Worked exercise: searching crystals that contain boron for a given band gap

Problem: which of 11 crystals that contain boron has a band gap of 1.78 eV, within 0.20 eV? We calculate the band gap one candidate at a time, with PBE in CP2K. All crystal structures had been optimized with r2SCAN before the calculations.

We already have the mean atomic mass for each crystal. It is shown in the table.

| candidate | structure | mean atomic mass (u) |
|---|---|---|
| LuB4 | P4/mbm | 44 |
| LaB4 | P4/mbm | 36 |
| GaB5Sb6 | Cm | 71 |
| AlB2PN2 | P3m1 | 18 |
| GaB5Sb3As3 | Cm | 59 |
| GaB5As6 | Cm | 48 |
| K3Ta2NbB2O12 | Amm2 | 39 |
| NaBF4 | Cmcm | 18 |
| Al2In3BN6 | P3m1 | 41 |
| ScGaBN3 | P3m1 | 28 |
| KSi2BO6 | P2_12_12_1 | 20 |

For crystals that contain boron, earlier results link the mean atomic mass to the band gap. A higher mean atomic mass mostly comes with a smaller band gap. The search follows this trend.

Step 1: calculate LuB4. The result is 0.00 eV. The last result lies below the target. We pick LaB4, since its mean atomic mass of 36 u is lower. Its result is 0.00 eV. The result falls short of the target. The next candidate should have a lower mean atomic mass. We take ScGaBN3, whose mean atomic mass is 28 u, and obtain 2.14 eV. Consider the range that the search rule and the earlier results allow. The wanted mean atomic mass lies between 28 u and 36 u. We check the untried candidates against this range. None of them falls inside it. The best result remains 2.14 eV, obtained for ScGaBN3.